Goal: find the thickness of a film with (111) faces that gives BaCl2 (fluorite) an ionisation energy of 7.436 eV, to within 0.003 eV. Each run is an r2SCAN calculation in GPAW. We can only run the calculations at 4.2, 8.4, 12.5 and 16.7 Å.

First run: 8.4 Å, giving 7.405 eV. The value is too low, but the direction is not yet known. A second run at 12.5 Å gives 7.428 eV.

The change was in the right direction but too small. A run further on, at 16.7 Å, gives 7.436 eV. The value is close enough. The search ends after three runs.

All runs described above are listed here in order.

| thickness (Å) | ionisation energy (eV) |
|---|---|
| 8.4 | 7.405 |
| 12.5 | 7.428 |
| 16.7 | 7.436 |